### Setting the pressure to obtain a given lattice parameter c for TiCu (P4/nmm)

We ask at which pressure the lattice parameter c of TiCu (P4/nmm) reaches 5.69 Å within 0.01 Å, and answer this with PBEsol calculations in VASP 6.6.1. We compute this quantity only at 0, 5, 10, 15 and 20 GPa.

Starting at 0 GPa, we obtain a value of 5.84 Å. With the current value too high, we turn to 10 GPa, because pressure usually shortens the lattice parameters. This run yields 5.74 Å. Drawing a straight line through the two latest results places the target at about 15.0 GPa. At the nearest setting, 15 GPa, we find 5.69 Å. The result meets the tolerance, and no further runs are needed.